We looked for a crystal among 14 films that contain potassium whose ionisation energy is 3.2 eV, with a tolerance of 0.2 eV. Each candidate was calculated in turn with HSE06@PBE in GPAW 26.7.0. We did not relax the structures in this step. They had already been relaxed with PBEsol. Here are the band gaps of all the candidates, as found in earlier calculations.

```
candidate,crystal structure,film,band gap (eV)
CsKBr2(11-20),P-3m1,9.4 Å,5.154
RbK5Cl6(010),C2/m,13.4 Å,5.658
K4TeSe(11-20),R-3m,5.6 Å,2.532
KI(001),rock salt,14.0 Å,4.943
K3Na2Cl5(010),Immm,12.1 Å,6.249
KMgAs(11-20),P6_3mc,8.9 Å,1.210
KBiS2(11-20),R-3m,12.3 Å,2.505
K2GeF6(10-10),P-3m1,19.5 Å,8.342
CsKS(110),half-Heusler,5.5 Å,2.596
KTlCl2(10-10),P-3m1,3.7 Å,4.262
KLuF4(11-20),R-3m,7.7 Å,8.844
CsKPtC2(11-20),–,"10 Å, Cs at the surface",1.710
KClO4(001),Pnma,10.9 Å,7.644
KAlTe2(101),I4/mcm,10.7 Å,2.655
```

Our choice was guided by earlier results for films that contain potassium, where those with a larger band gap mostly also have a higher ionisation energy.

First we calculated KTlCl2(10-10): 6.4 eV.

This is too high, so next we tried a crystal with a smaller band gap: KMgAs(11-20), whose band gap is 1.210 eV. It gives 3.1 eV.

This matches 3.2 eV within the tolerance, so the search is over.